A target defect formation energy among point defects in crystals that contain antimony

Which of 14 point defects in crystals that contain antimony has a defect formation energy of 1.0 eV, within 0.1 eV? The defect formation energy is calculated with PET-OMat-S+D3(BJ) in UPET, one candidate at a time.

The following values of maximum shift of a host atom for the candidates come from earlier calculations.

```
candidate    crystal structure                                                      defect  max. shift of a host atom (Å)
Bi3SbTe6                     –    Te-on-Bi antisite (site 3 of 3), sheet, cell of 20 atoms                          0.089
AlInSbAs                   R3m                         Al-on-In antisite, cell of 28 atoms                          0.156
Al4SbP3                   Amm2  Sb-on-Al antisite (next to 2 P and 2 Sb), cell of 32 atoms                          0.444
Sb4Te3Se2S                   –           Se vacancy (3-fold site), sheet, cell of 19 atoms                          0.155
SbSI                      Pnma                                 S vacancy, cell of 23 atoms                          0.464
Al2InSb3                  Imm2                         Al-on-In antisite, cell of 30 atoms                          0.128
Al3GaBiSb3                Pmm2                         Sb-on-Ga antisite, cell of 32 atoms                          0.267
SnBi2Sb2Te7              P-3m1                         Sn-on-Bi antisite, cell of 36 atoms                          0.054
Bi3SbTe5S                   Pm                  Bi vacancy (site 2 of 3), cell of 29 atoms                          0.277
Ga3SbAs2                  P3m1                           Ga interstitial, cell of 25 atoms                          0.136
Al2In4SbAs5                 Cm                  As vacancy (site 4 of 5), cell of 35 atoms                          0.442
Bi2Sb2Te5S                C2/m        Te vacancy (next to 4 Bi and 2 Sb), cell of 29 atoms                          0.367
Ga4SbAs3                  Amm2                            H interstitial, cell of 33 atoms                          0.466
NaSbO3                     R-3                                Sb vacancy, cell of 39 atoms                          0.237
```

Within point defects in crystals that contain antimony, maximum shift of a host atom and defect formation energy mostly rise together in earlier results, with a larger maximum shift of a host atom giving a higher defect formation energy. This guides which candidate comes next.

1. The search starts with the Se vacancy in Sb4Te3Se2S, which gives 1.3 eV.
2. The result is too high. Next is the Ga interstitial in Ga3SbAs2, whose maximum shift of a host atom is smaller at 0.136 Å, and it gives 1.7 eV.
3. Contrary to the rule of thumb, the Ga interstitial in Ga3SbAs2 lands further from the target. Maximum shift of a host atom alone does not decide the outcome, and the search continues. Since the value is too high, the Te-on-Bi antisite in Bi3SbTe6 follows, with its smaller maximum shift of a host atom of 0.089 Å. The result is 1.1 eV.

Its result matches the target of 1.0 eV within the tolerance, and the search stops after three runs.